# GaAuTeS (R3m): lattice parameter c as a function of pressure

The question is at which pressure the lattice parameter c of GaAuTeS (R3m) reaches 19.9821 Å, within 0.0100 Å. Calculations with PBE+D3(BJ) in CP2K 2026.2 answer it. Runs are available only at the following settings: 0, 0.5, 1 and 1.5 GPa.

Run one is at 0 GPa. It gives 20.1455 Å. The value so far is too high. It is known that pressure usually shortens the lattice parameters. The next setting is chosen on the side this points to. That setting is 1 GPa. It gives 19.9782 Å. This is close enough to the target. No further runs are needed.